# Finding the share of S replaced by Te at which WMoSeS3 (single layer) reaches a target mean nearest-neighbour distance

Finding the share of S replaced by Te at which the mean nearest-neighbour distance of WMoSeS3 (single layer) is 2.54 Å, within 0.01 Å, took several Stillinger-Weber calculations in LAMMPS, which I describe below. Bear in mind that the calculations can be set up at 0, 33.3, 66.7 and 100 % and at no other settings.

I started at 100 % and got 2.64 Å. Because the run at the end of the range already gave too high a value, the remaining candidates all lay on one side of it. Of those, 66.7 % was next, and it gave 2.54 Å. Since this lies within the tolerance, the search was complete after two runs.